A chosen Debye temperature for BP (zinc blende), reached by varying the strain along [111] under uniaxial stress

At which strain along [111] under uniaxial stress does the Debye temperature of BP (zinc blende) reach 1070.5 K, within 0.8 K? Calculations with PBEsol in Quantum ESPRESSO should answer this. Only a fixed set of settings can be run here: -1, 0, +1 and +2 %.

The search begins at 0 %, with a result of 1065.0 K. That is too low. One run alone does not tell which way to go, so the next is at +1 %. It gives 1059.9 K.

A straight line through the last two runs reaches the target at about -1.1 %. The nearest available setting is -1 %, which gives 1070.0 K. Close enough to the target of 1070.5 K. The search ends after three runs.

Here are the runs from this text, listed in order.

| strain (%) | elastic Debye temperature (K) |
|---|---|
| 0 | 1065.0 |
| 1 | 1059.9 |
| -1 | 1070.0 |